I am searching for the share of Ag replaced by Li that brings the mean nearest-neighbour distance of AgCl (rock salt) to 2.6733 Å, within 0.0100 Å. Each run is a PBEsol calculation in VASP. The settings open to me are 0, 25, 50, 75 and 100 %, and nothing else.

I started at 25 % and got 2.7009 Å. Too high. With a single point I cannot tell the direction, so I tried 0 % as well and got 2.7221 Å. A straight line through the last two runs reaches the target at about 58 %. The nearest setting available is 50 %, which gives 2.6696 Å. 50 % gives 2.6696 Å and meets the target of 2.6733 Å. Total: three runs.